**Finding the right bulk modulus among crystals of space group Amm2**

Here the search runs over 12 crystals of space group Amm2: the aim is a bulk modulus of 78.2 GPa, within 7.0 GPa, and each candidate is calculated on its own with PET-OMat-S in UPET 0.3.1.

Earlier calculations already give the volume per atom of each candidate, as the table below shows.

| candidate | volume per atom (Å³) |
|---|---|
| NiPtIr2Si4 | 13.5 |
| Co3Ni3W2 | 11.7 |
| Mn3Pt2Re3 | 13.6 |
| ZrHf3CN | 16.1 |
| Si5Ge3 | 21.5 |
| NbFePb2O6 | 13.7 |
| Cd2Hg2TeSeS2 | 29.9 |
| Si7Ge | 20.8 |
| LaNbCoAu | 21.2 |
| VWSi4 | 13.4 |
| CuAuPd4Sn2 | 16.6 |
| Hf2MnAl2Mo | 16.7 |

For crystals of space group Amm2, past results indicate that the volume per atom and the bulk modulus tend to move in opposite directions. A larger volume per atom therefore points to a lower bulk modulus, which informs the next choice.

1. The search opens with VWSi4, and the result is 181.7 GPa.
2. That is too high, so the next candidate should have a larger volume per atom: Si7Ge, with 20.8 Å³. It gives 83.8 GPa.

This crystal is the one the search set out to find.